Which of 12 crystals that contain vanadium has a longitudinal speed of sound of 5.20 km/s, within 0.10 km/s? We calculated the longitudinal speed of sound for one candidate at a time with PET-OMAD-S in UPET. From earlier calculations, the candidates have the following volumes per atom:

```
candidate,volume per atom (Å³)
VFeSb (half-Heusler),15.611
Ti2VCN2 (P-3m1),9.179
Zr3VC2N2 (R3m),11.312
NbVBC (R3m),10.345
TiVRe (Imma),15.082
VW2Si4Ge2 (C2/m),13.618
LuVO4 (I4_1/amd),12.881
NbV2Si6 (C222),13.136
NbVN2 (Pmm2),9.566
VRh8 (I4/mmm),13.350
NbVC2 (Fd-3m),9.898
Mg2VInO6 (Cc),11.893
```

Earlier results for crystals that contain vanadium suggest that the longitudinal speed of sound is mostly lower where the volume per atom is larger, and the search uses this as a guide.

The search starts with Ti2VCN2, giving 9.42 km/s. The result is above the target, so we moved to TiVRe, whose volume per atom is larger at 15.082 Å³. It gives 5.13 km/s. This crystal matches the target of 5.20 km/s, and the search stops.